Task: find the biaxial strain in the (001) plane at which Li2Se (antifluorite) has a minimum direct gap of 3.31 eV (tolerance 0.01 eV). Method: PBEsol, in ABINIT. The admissible settings are 0, +0.5, +1 and +1.5 %, and no others.

Starting at 0 %: 3.36 eV.

Since the first run already sat at an end of the range and came out too high, every remaining candidate lies on one side of it. Next: +0.5 %. Result: 3.31 eV. The target is 3.31 eV, and this result is within the tolerance. Total: two runs.